### Adjusting the strain along [010] under uniaxial stress until TiCoSi (Pnma) has the required density

I looked for the strain along [010] under uniaxial stress at which the density of TiCoSi (Pnma) hits 5.746 g/cm³ (tolerance 0.006 g/cm³), using PBE in GPAW. Runs are only available at -3, -1.5, 0, +1.5 and +3 %.

A first run at 0 % gives 5.713 g/cm³. The value is too low, and since stretching a crystal usually lowers its density, the next run uses -3 %. It gives 5.769 g/cm³.

A linear estimate from the last two runs points to about -1.8 %, so I ran the nearest setting, -1.5 %: 5.742 g/cm³. That is within the tolerance, so the search stops here.